## Selection among crystals of three elements by maximum zone-centre phonon frequency without LO shift

The aim is to identify, among 8 crystals of three elements, a crystal whose maximum zone-centre phonon frequency without LO shift is 351 cm⁻¹ within 10 cm⁻¹. Candidates are calculated sequentially with PBE+D3(BJ), using VASP.

Earlier calculations give the following values of mean nearest-neighbour distance for the candidates.

| candidate | structure | mean nearest-neighbour distance (Å) |
|---|---|---|
| Li2ICl | P4mm | 2.49 |
| ZrNCl | R-3m | 2.34 |
| ZnSnO2 | Imma | 2.08 |
| Ga2SeS | R3m | 2.41 |
| SiPBr | Ima2 | 2.26 |
| MoAsBr | R3m | 2.57 |
| MoSeS | R3m | 2.44 |
| Hg3SeS2 | C2 | 2.44 |

For crystals of three elements, earlier results indicate that the maximum zone-centre phonon frequency without LO shift is mostly lower where the mean nearest-neighbour distance is larger. This trend is used to select the next candidate.

The first candidate is MoSeS, with a calculated maximum zone-centre phonon frequency without LO shift of 437 cm⁻¹. The result is too high. The next candidate therefore has a larger mean nearest-neighbour distance: MoAsBr, at 2.57 Å, which gives 308 cm⁻¹. A linear estimate from the last two results puts the target near a mean nearest-neighbour distance of 2.53 Å. The nearest remaining candidate is Li2ICl (2.49 Å), which yields 355 cm⁻¹. The result agrees with the target of 351 cm⁻¹ within the tolerance, and this crystal is therefore the one that was sought.